## Dependence of the minimum direct gap of Ga4Te3Se (P3m1) on the strain along [0001] under uniaxial stress

At which strain along [0001] under uniaxial stress does the minimum direct gap of Ga4Te3Se (P3m1) come to 0.91 eV, within 0.02 eV? I answered this with calculations using HSE06@PBE in GPAW. I took the geometries from a prior relaxation with r2SCAN+D3(BJ). Only 0, +1, +2 and +3 % can be used as settings.

At 0 %, the first calculation yields 0.88 eV. The value from the first run, taken at an end of the range, was too low. The settings left to try all lie on the same side of it. Of these, +2 % is next, with a result of 1.06 eV. Because the results at 0 % and +2 % lie on either side of the target, I tried +1 % next. This gives 0.97 eV. The search ends without a setting inside the tolerance. Settings 0 % and +1 % are neighbours and bracket the target of 0.91 eV, yet both miss it. I report 0 % as the closest, giving 0.88 eV, and a linear interpolation between 0 % and +1 % places the target at roughly +0.3 %.